Among 10 crystals that contain aluminium, which one reaches a density of states near the Fermi level of 1.24 states/eV per atom, within 0.03 states/eV per atom? Candidates are calculated one by one with PW91 in Quantum ESPRESSO 7.5. All calculations start from structures already relaxed with PBE. For all candidates, the mean atomic mass is known beforehand:

```
candidate   structure  mean atomic mass (u)
TaAl2        fluorite                  78.3
Al3Ag            C2/m                  47.2
Al3Cu3Ir2       P-6m2                  82.0
Al3Ni2          P-3m1                  39.7
BaLuAl4Ge4       P2/m                  71.1
Al2Ni            Immm                  37.6
SrLuAl4Ge4       P2/m                  66.1
Al3Rh2Ir         Cmmm                  79.8
AlAgRhRu        F-43m                  84.7
CaLuAl4Ge4       P2/m                  61.3
```

To pick the next candidate, it helps that earlier results for crystals that contain aluminium show the density of states near the Fermi level mostly rising with the mean atomic mass: a higher mean atomic mass tends to mean a higher density of states near the Fermi level.

I began with Al3Ni2 and got a density of states near the Fermi level of 0.27 states/eV per atom.

The value falls short, so the choice falls on AlAgRhRu, which has a higher mean atomic mass of 84.7 u. It gives 1.22 states/eV per atom.

It falls within the tolerance, so the crystal has been found.